Among 13 crystals that contain nitrogen, we looked for one with a minimum direct gap of 0.91 eV, allowing 0.10 eV, and evaluated the candidates one by one with HSE03 in VASP. The geometries used here come from earlier relaxations with PBE. The mean atomic mass, already known for every candidate, is listed below.

```
candidate  structure  mean atomic mass (u)
AlIn2N3        I-4m2                    50
AlGa5N6         P31m                    38
ScInN2        P4/nmm                    47
Si3Ge3N8         P-6                    30
SrSnN2        P4/nmm                    59
Si3N4          Fd-3m                    20
ScAlN2          Pmmn                    25
Ge2N2O        Cmc2_1                    38
YAlGa2N4          Pm                    39
Y3AlIn2N6       P4mm                    51
MgSnN2          P3m1                    43
Si2GeN4       P2_1/m                    26
AlIn3N4         P3m1                    53
```

For crystals that contain nitrogen, earlier results show a smaller minimum direct gap mostly where the mean atomic mass is higher, so this trend guides the search.

The first candidate is Si3N4, whose minimum direct gap comes out as 4.41 eV. Too high, so a higher mean atomic mass was needed next. ScInN2, with a mean atomic mass of 47 u, yields 1.50 eV. This is too high, so we turned to a crystal with a higher mean atomic mass: Y3AlIn2N6, whose mean atomic mass is 51 u, gives 1.22 eV. Joining the last two results by a straight line suggests a mean atomic mass of roughly 55 u. The closest remaining candidate is AlIn3N4, at 53 u, which yields 0.96 eV. The target, 0.91 eV, is thus matched within the tolerance, and the search ends with this crystal after four runs.